# Finding the strain along [001] under uniaxial stress at which W2MoO9 (Cmmm) reaches a target density

The density of W2MoO9 (Cmmm) should come to 5.34 g/cm³, within 0.01 g/cm³. Calculations in VASP with PBE show at which strain along [001] under uniaxial stress this happens. Runs are possible only at -1.5, 0, +1.5 and +3 %.

We start at 0 % and get 5.48 g/cm³.

The current result is too high. It is known that stretching a crystal usually lowers its density. This points to +3 %, which gives 5.34 g/cm³.

The value falls within the tolerance. No further run is needed.